The aim is to locate the share of Cu replaced by Co for which the density of AlCu4 (R-3m) comes to 7.585 g/cm³ within 0.009 g/cm³, using PET-OMat-S in UPET 0.3.1. Runs are only possible at 0, 12.5, 62.5, 75 and 100 %, so the answer has to come from one of those settings.

Starting at 75 %, the calculation yields 7.636 g/cm³. The value is above the target. With only one run there is no way to know which direction helps, so a second calculation at 62.5 % follows and yields 7.583 g/cm³. The result is within the tolerance, which ends the search after two runs.